### Tuning the density of Si3N4 (I-43d) by pressure

This section asks which pressure gives Si3N4 (I-43d) a density of 3.671 g/cm³, within 0.010 g/cm³, and answers it with PET-MAD-S 1.6 calculations in UPET. Calculations can be done at 0, 5, 10, 15 and 20 GPa and at no other setting.

The search begins at 20 GPa, with a result of 3.726 g/cm³. It is known that pressure raises the density. With the current value too high, the search continues at 15 GPa, which yields 3.669 g/cm³. This agrees with 3.671 g/cm³ to within the tolerance, and the search is complete. By interpolation between the runs, exactly 3.671 g/cm³ corresponds to about 15.18 GPa.